Matching a target effective electron mass within a set of crystals that contain nitrogen

Among 12 crystals that contain nitrogen, one with an effective electron mass of 0.558 mₑ ± 0.030 mₑ is sought. Each candidate is calculated in turn, using PBE in VASP. Previously calculated band gaps of the candidates are as follows.

```
candidate          band gap (eV)
YAlIn2N4 (Cmmm)             0.32
Hf4SN4O (Cm)                3.03
Sc4In3N7 (C2/m)             1.40
YScIn2N4 (Pmm2)             1.28
Zr5SnN8 (R-3m)              1.21
Y2AlInN4 (Cm)               1.37
ScIn5N6 (Cm)                0.38
Hf2SiN4 (I-42d)             1.58
Hf3Si3N8 (C2)               1.85
Sc3InN4 (R-3m)              0.67
Hf2Ga2InN5 (R-3m)           0.57
AlGa3In3BN8 (Cm)            0.67
```

Earlier results for crystals that contain nitrogen show that those with a larger band gap mostly have a larger effective electron mass. This guides the choice of candidates.

Starting with Zr5SnN8, the calculation gives 0.416 mₑ. Below target. Hf2SiN4, whose band gap is larger at 1.58 eV, gives 0.563 mₑ. This is the crystal that was sought. The search ends.